You wanted to know what pressure brings the volume per atom of YS (rock salt) to 20.5 Å³, give or take 0.1 Å³. I ran WC calculations in Quantum ESPRESSO to find out. The calculations can only be run at 0, 1.5, 3, 4.5 and 6 GPa.

I started at 1.5 GPa, which gave 20.2 Å³.

So far the value had come out too low. As pressure lowers the volume per atom, the sensible next step was 0 GPa, and that run gave 20.5 Å³.

That falls within the tolerance, so no further runs were needed.